# Finding the pressure at which Li2AuSn (F-43m) reaches a given elastic constant C11

I looked for the pressure at which the elastic constant C11 of Li2AuSn (F-43m) comes to 150.7 GPa, within 4.0 GPa, using PET-OMAD-S in UPET. Settings other than 0, 4, 8 and 16 GPa cannot be run.

Run one, at 0 GPa: 73.3 GPa.

With the first run at the limit of the range giving a value that was too low, every remaining setting lies on one side of it. Next in line was 8 GPa, which gave 111.7 GPa.

Drawing a straight line through the last two results puts the target near 16.1 GPa. I ran the nearest setting, 16 GPa, and got 148.4 GPa.

The result is within the tolerance. The search is finished after three runs.

Here are the runs, in the order in which they were made:

```
pressure (GPa)  C11 (GPa)
0                    73.3
8                   111.7
16                  148.4
```